We look for a crystal among 13 point defects in crystals that contain arsenic whose change in volume per atom is 0.456 %, to within 0.100 %. Each candidate is calculated separately with GFN1-xTB, using tblite. The table below lists the distance to the site's neighbours of each candidate, known from earlier calculations.

| candidate | crystal structure | defect | mean distance to neighbours (Å) |
|---|---|---|---|
| In5AsP4 | R3m | S-doped, cell of 30 atoms | 2.610 |
| AlGa5As6 | Pm | Si-doped, cell of 24 atoms | 2.379 |
| AlGa2As2P | I-4m2 | Hg-doped, cell of 30 atoms | 2.684 |
| In2AsP | P3m1 | 16.7% Si | 2.676 |
| Ga4As3P | Cm | 12.5% Si | 2.373 |
| Ga2In3As5 | I-4m2 | 20% Te | 2.880 |
| AlGa2BAs4 | P3m1 | Ge-doped, cell of 72 atoms | 2.408 |
| Ga4SbAs2P | R3m | Te-doped, cell of 32 atoms | 2.743 |
| Al2In2AsP3 | Pm | Se-doped, cell of 32 atoms | 2.635 |
| Al5AsP4 | I-4 | Te-doped, cell of 40 atoms | 2.655 |
| Al4SbAsP2 | R3m | Te-doped, cell of 32 atoms | 2.621 |
| Al6AsP5 | Cm | S-doped, cell of 36 atoms | 2.425 |
| Al2InAsP2 | P3m1 | Te-doped, cell of 54 atoms | 2.685 |

For point defects in crystals that contain arsenic, earlier results indicate that the change in volume per atom is mostly larger when the distance to the site's neighbours is larger. The next candidate is chosen with this in mind.

The first candidate is Te-doped Ga4SbAs2P. Its change in volume per atom comes out as 1.430 %. Since we are above the target, we move to a smaller distance to the site's neighbours. Te-doped Al5AsP4, at 2.655 Å, gives 3.000 %. Against expectation, the value for Te-doped Al5AsP4 moved away from the target. We keep in mind that the distance to the site's neighbours is only a rough guide and carry on. We are above the target and go to a smaller distance to the site's neighbours: the calculation for Ge-doped AlGa2BAs4, with a distance to the site's neighbours of 2.408 Å, yields 0.363 %. The search is complete: this is the crystal we were after, found after three runs.